Target band gap for GePbPBr (Pmn2_1): a search over the biaxial strain in the (010) plane

I looked for the biaxial strain in the (010) plane at which the band gap of GePbPBr (Pmn2_1) reaches 0.64 eV, within 0.02 eV, by calculating it with HSE06@PBE in GPAW. Before these calculations, I relaxed all structures with rev-vdW-DF2. Only -2, -1, 0, +1 and +2 % can be used as settings.

A first run at 0 % results in 0.86 eV. The first result exceeds the target. To find out which way to go, I made a second run at +1 % and obtained 0.96 eV. Drawing a straight line through the two most recent results puts the target at roughly -2.2 %. The nearest setting I can use is -2 %. It gives 0.63 eV. The value is within the tolerance, so the search was complete after three runs.